**A wanted effective hole mass among crystals that contain indium: work so far**

My aim is a crystal among 14 crystals that contain indium with an effective hole mass of 1.93 mₑ, give or take 0.04 mₑ. I run PBE calculations in FLEUR MaX-R8.1 for one candidate after another. The crystal structures used here had already been relaxed with PBEsol before I ran these calculations. Before choosing, I collected the minimum direct gap of each candidate from earlier calculations, as shown in the following table.

```
candidate,structure,minimum direct gap (eV)
GaInP2,P-4m2,1.0
YSc2InN4,Pmm2,0.7
NbInC2,P6_3mc,1.3
BaInAs,P3m1,0.8
Y4InN5,R-3m,1.2
YAl2InN4,Pmm2,1.3
Y2ScInN4,Cm,1.4
In2CdTe4,I-4,0.9
Lu3InN4,I4/mmm,0.7
Sc2AlInN4,P4/mmm,0.9
KInS2,R-3m,2.3
AlGaIn2O6,R3,2.4
Ga2In3N5,C2/m,1.0
AlInCu2O4,P2/m,1.2
```

I used a trend from earlier results for crystals that contain indium. Those with a larger minimum direct gap mostly also have a larger effective hole mass.

1. The first candidate is YAl2InN4, with an effective hole mass of 0.40 mₑ.
2. Since the result is too low, I moved to KInS2, whose minimum direct gap is larger at 2.3 eV. The result is 0.69 mₑ.
3. The value is below the target. I therefore chose AlGaIn2O6, with its larger minimum direct gap of 2.4 eV, and got 1.92 mₑ.

This crystal is the one that matches the target of 1.93 mₑ, so the search is complete.